### Screening films that contain calcium by ionisation energy

The question is which of 9 films that contain calcium has an ionisation energy of 5.82 eV, to within 0.10 eV. We answer it with r2SCAN+rVV10 calculations in VASP, one candidate at a time. We use crystal structures that were previously relaxed with PBEsol. The following table gives the band gap of each candidate as obtained in earlier calculations.

<table>
<tr><th>candidate</th><th>crystal structure</th><th>film</th><th>band gap (eV)</th></tr>
<tr><td>K3Ca3C3S2O7F3(11-20)</td><td>–</td><td>8 Å, S at the surface</td><td>3.910</td></tr>
<tr><td>KCaCO3F(11-20)</td><td>–</td><td>8 Å, O at the surface</td><td>4.560</td></tr>
<tr><td>Sr2Ca2SiGe(100)</td><td>Pmn2_1</td><td>9.8 Å</td><td>0.406</td></tr>
<tr><td>K3Ca3Se2C3O7F3(11-20)</td><td>–</td><td>8 Å, Se at the surface</td><td>3.264</td></tr>
<tr><td>CaMgSi(010)</td><td>–</td><td>9 Å, Mg at the surface</td><td>0.457</td></tr>
<tr><td>BaCaSn2S4(010)</td><td>–</td><td>12 Å, Ca at the surface</td><td>2.094</td></tr>
<tr><td>SrCaO2(11-20)</td><td>P-6m2</td><td>8.5 Å</td><td>1.276</td></tr>
<tr><td>Ca2SbCl(11-20)</td><td>P3m1</td><td>11.4 Å</td><td>1.514</td></tr>
<tr><td>CaMg2Sb2(0001)</td><td>P-3m1</td><td>22.4 Å</td><td>1.389</td></tr>
</table>

In earlier results for films that contain calcium, the ionisation energy is mostly higher where the band gap is larger. This guides which candidate we examine next.

Starting with SrCaO2(11-20), we find an ionisation energy of 2.48 eV. To bring the value up, we select KCaCO3F(11-20), whose band gap of 4.560 eV is larger, and obtain 6.08 eV. A linear estimate from the last two points suggests a band gap near 4.323 eV. The closest remaining candidate is K3Ca3C3S2O7F3(11-20), at 3.910 eV, giving 5.80 eV. This crystal therefore matches the target of 5.82 eV, and the search stops after three runs.